## Matching a set gap between filled and empty levels within a group of iron-doped crystals

Calculations with PBE in the unnamed plane-wave code search 12 iron-doped crystals for a gap between filled and empty levels of 0.12 eV, within 0.03 eV. One candidate is calculated at a time.

Earlier calculations provide the change in volume per atom of all candidates. They are collected in the table below.

```
candidate  crystal structure                      defect  change in volume (%)
Ba2TiSnO6               Pmm2  Fe-doped, cell of 40 atoms                  0.30
MnS                     R-3m  Fe-doped, cell of 28 atoms                 -0.83
BaTiO3              P6_3/mmc  Fe-doped, cell of 30 atoms                 -0.61
MnAl2O4               spinel  Fe-doped, cell of 56 atoms                 -0.24
Al3BN4                Cmc2_1  Fe-doped, cell of 48 atoms                  0.34
BaSrTi2O6               P4mm  Fe-doped, cell of 30 atoms                 -1.11
GaAlN2                  P3m1  Fe-doped, cell of 32 atoms                  0.13
YScSi2O7                  C2  Fe-doped, cell of 33 atoms                  1.26
Ti2CoNiO6                 R3  Fe-doped, cell of 40 atoms                  0.14
ZrTiS4                  Pmmn  Fe-doped, cell of 24 atoms                 -0.92
Cs2MnTe2                C2/c  Fe-doped, cell of 30 atoms                 -0.39
Si3GeO8                 Immm  Fe-doped, cell of 36 atoms                  1.02
```

Earlier results for iron-doped crystals show that those with a larger change in volume per atom mostly have a larger gap between filled and empty levels. This trend guided the choice of candidates.

1. The search begins with Fe-doped BaSrTi2O6, which gives 0.00 eV.
2. The result is too low. The next crystal, Fe-doped MnS, has a larger change in volume per atom of -0.83 %. It yields 0.00 eV.
3. This falls short of the target. Fe-doped BaTiO3 is chosen next, since its change in volume per atom of -0.61 % is larger. The result is 0.00 eV.
4. This lies below the target. A larger change in volume per atom is needed. Fe-doped Cs2MnTe2 has -0.39 % and gives 0.23 eV.

Of the values computed in four runs, the one for Fe-doped Cs2MnTe2 (0.23 eV) came closest. By those results and the search rule, the wanted crystal should have a change in volume per atom between -0.61 % and -0.39 %. No untried candidate falls there, so the search ends without a result.